Finding the biaxial strain in the (110) plane that gives Na (bcc) the wanted strain normal to the plane

At which biaxial strain in the (110) plane does the strain normal to the plane of Na (bcc) come to -1.2 %, within 0.1 %? Calculations with PBEsol in VASP 6.6.1 answer this. You may choose from -1, -0.5, +0.5 and +1 %, and no other settings are possible.

A first calculation at -1 % yields 1.1 %. So far the result is too high, and it is known that a crystal that is stretched in a plane usually gets thinner across it. The search therefore continues with -0.5 % and obtains 0.6 %. Next, a linear estimate from the last two runs gives about +1.30 %, so the run is made at +1 %. It gives -1.2 %. This result lies within the tolerance, and the search ends here.